Here, 10 crystals of space group P-4m2 are candidates for a maximum zone-centre phonon frequency without LO shift of 298.40 cm⁻¹, with a tolerance of 10.00 cm⁻¹. Their maximum zone-centre phonon frequencies without LO shift are calculated singly with SevenNet-l3i5, run in SevenNet 0.13.0, until one fits. For each candidate, the mean atomic mass is available in advance, as shown here.

| candidate | mean atomic mass (u) |
|---|---|
| GaInP2 | 61.62 |
| Co3Ni3Ru2 | 69.38 |
| AlGaIn2P4 | 56.28 |
| YNbS2O2 | 46.32 |
| MnFeCo3Ni3 | 57.96 |
| Co2NiIrGe2 | 85.67 |
| AlGaIn2N4 | 47.80 |
| LiIn3P2Te2 | 83.57 |
| GaSbN2 | 54.87 |
| AlGaIn2As4 | 78.25 |

In crystals of space group P-4m2, as earlier calculations show, a higher mean atomic mass mostly coincides with a lower maximum zone-centre phonon frequency without LO shift. The search takes this tendency as its guide.

For LiIn3P2Te2, the first crystal examined, the result is 322.90 cm⁻¹. The result exceeds the target, and the search turns to a higher mean atomic mass. The choice is Co2NiIrGe2, at 85.67 u, which yields 288.96 cm⁻¹. The result identifies this crystal as the one sought, which concludes the search.